I wanted to find, among 9 crystals that contain oxygen, one with an effective hole mass of 0.4 mₑ give or take 0.1 mₑ. Each candidate was calculated in turn with PBE+D3 in SIESTA 5.4.2.

For each candidate, the band gap is known from earlier calculations and is shown below.

| candidate | structure | band gap (eV) |
|---|---|---|
| BaO2 | I4/mmm | 2.4 |
| AlP3O9 | Cc | 5.7 |
| LiAlO2 | R-3m | 6.3 |
| SiGeAs2O | P2_1 | 0.6 |
| LiAuO | I4/mmm | 0.9 |
| CaCO3 | R-3c | 5.0 |
| SiGe3As4O2 | P1 | 0.5 |
| Pb2O3 | Cmcm | 0.7 |
| BaSrO4 | P4/mmm | 2.7 |

I chose the next candidate using a trend from earlier results: for crystals that contain oxygen, a larger band gap mostly means a larger effective hole mass. I began with BaSrO4. Its effective hole mass comes out at 2.8 mₑ. With the value too high, the next candidate is SiGe3As4O2, with a smaller band gap (0.5 eV). It yields 0.4 mₑ. This is the one, and the search ends here.